Calculations at the PBE level in Quantum ESPRESSO 7.5 are used here to find at which thickness of a film with (11-20) faces the electron affinity of MgZnCdO3 (P3m1) equals 4.32 eV, within 0.02 eV. At present, the calculations can be carried out at 5, 6.7, 8.4 and 10.1 Å only.

The first run, at 5 Å, gives 4.07 eV. Too low at the extreme setting means the remaining settings are all on one side. The next run uses 8.4 Å and returns 4.32 eV. The search is complete after two runs, since the value meets the tolerance.